Which of 10 crystals of three elements has a density of 6.0 g/cm³, within 0.2 g/cm³? The density is calculated with r2SCAN in VASP, one candidate at a time. For every candidate the mean atomic mass is known in advance. It is given in the table below.

| candidate | mean atomic mass (u) |
|---|---|
| NbRhO4 (I4_1md) | 43.3 |
| NbBiO4 (I-4m2) | 61.0 |
| VWSi (half-Heusler) | 87.6 |
| ScTaS2 (P-6m2) | 72.5 |
| Zn2SeS (R3m) | 60.4 |
| ZrNiO3 (R3c) | 39.6 |
| Zr4Ir7Ge6 (Im-3m) | 126.2 |
| BeInAs (P6_3/mmc) | 66.3 |
| AlInP2 (Pmn2_1) | 50.9 |
| MgZnAg6 (P4/mmm) | 92.1 |

Among crystals of three elements, a higher mean atomic mass has mostly gone with a higher density in earlier results. The search uses this to pick candidates.

The search begins with BeInAs, whose density is 5.3 g/cm³. Since the value lies below the target, we take ScTaS2, whose mean atomic mass is higher at 72.5 u. Its result is 6.0 g/cm³. Since this lies within the tolerance, the search ends with this crystal.